### Finding the biaxial strain in the (0001) plane at which ZrTiSe2S2 (P3m1) reaches a target mean nearest-neighbour distance

Which biaxial strain in the (0001) plane gives ZrTiSe2S2 (P3m1) a mean nearest-neighbour distance of 2.5164 Å, allowing 0.0020 Å? The answer comes from calculations with MACE-MPA-0+D3(BJ), run in MACE 0.3.16. Runs can only be done at -4.5, -3, -1.5 and 0 %. Nothing in between is available.

We start at 0 % and obtain 2.5311 Å. We know that stretching a crystal usually moves its atoms apart. With the value so far too high, the next setting to try is −1.5 %. It gives 2.5213 Å. The target is still ahead in the same direction. At −3 %, the result is 2.5121 Å. No available setting meets the tolerance. The neighbours −3 % and −1.5 % bracket 2.5164 Å, and of these −3 % comes closest at 2.5121 Å. Linear interpolation puts the target near −2.3 %.